### On the pressure required for a given lattice parameter b of NiPt3Si3Ge (Pm)

The question considered here is which pressure gives NiPt3Si3Ge (Pm) a lattice parameter b of 3.515 Å, to within 0.005 Å. It is answered with PBE calculations carried out in CP2K. The set of settings at which calculations were possible is limited to 0, 4, 8 and 16 GPa.

Calculated at 0 GPa, the value is 3.608 Å.
The search has so far produced a value that is too high. As pressure usually shortens the lattice parameters, the next run is made at 4 GPa, which returns 3.580 Å.
The last two results, joined by a straight line, indicate a setting of about 13.3 GPa. The next run uses the closest available value, 16 GPa, and gives 3.512 Å.
The result is therefore within the tolerance, and the search concludes.